**Finding a crystal with a chosen maximum zone-centre phonon frequency without LO shift among crystals of space group Pm-3m**

Among 14 crystals of space group Pm-3m, one with a maximum zone-centre phonon frequency without LO shift of 297.10 cm⁻¹ is wanted. Results within 20.00 cm⁻¹ count as a match. The maximum zone-centre phonon frequency without LO shift comes from PET-MAD-S 1.6 calculations in UPET, done for one candidate after another. Earlier calculations give the volume per atom for every candidate. We collect them in the following table.

| candidate | volume per atom (Å³) |
|---|---|
| Y3CdN | 22.216 |
| Ca3PI3 | 33.637 |
| Na4Br3Cl | 25.294 |
| Sc3GaC | 17.699 |
| Sc3InC | 18.713 |
| Y4PSe3 | 23.619 |
| Y3ScP4 | 22.046 |
| Hf4BC3 | 12.833 |
| Hf3CuN4 | 11.138 |
| Sc3AlC | 18.218 |
| La3YC | 30.320 |
| V4N | 11.958 |
| Sc3AlN4 | 10.655 |
| Ti3AlGe | 20.243 |

Among crystals of space group Pm-3m, a larger volume per atom mostly goes with a lower maximum zone-centre phonon frequency without LO shift. This is known from earlier results. It helps us choose the next candidate.

1. I started with Hf3CuN4. The calculation gives 531.59 cm⁻¹.
2. This is too high. The next choice is Ti3AlGe, which has a larger volume per atom of 20.243 Å³. Its result is 491.60 cm⁻¹.
3. Since the value is too high, the search moves to a larger volume per atom. The next candidate is La3YC, with 30.320 Å³. It gives 162.92 cm⁻¹.
4. Following a linear estimate, the target should lie at a volume per atom of about 26.206 Å³. No remaining crystal is closer to this than Na4Br3Cl, at 25.294 Å³. Its result is 174.36 cm⁻¹.
5. This result is too low. So the next candidate should have a smaller volume per atom. I chose Y3ScP4, with a volume per atom of 22.046 Å³. It gives 289.04 cm⁻¹.

This crystal meets the target. No further candidates need to be checked.